Reaching a wanted volume per atom in AlGaInP3 (Cm) by adjusting the biaxial strain in the (100) plane

Using MACE-MPA-0 in MACE, we search for the biaxial strain in the (100) plane at which the volume per atom of AlGaInP3 (Cm) equals 22.93 Å³ to within 0.05 Å³. In answering this, we are restricted to the settings at which a run can be made, namely -1.6, -0.8, 0, +0.8 and +1.6 %.

Our first run is made at 0 % and returns 22.66 Å³. So far the result is too low. Physics tells us that stretching a crystal usually gives it more volume, and following that hint we move to +1.6 %, where the value comes out at 23.14 Å³.

A linear estimate from the last two runs places the target near +0.90 %. The nearest setting we can use is +0.8 %, and there the calculation gives 22.90 Å³. This meets the target of 22.93 Å³ within the tolerance, which brings the search to an end.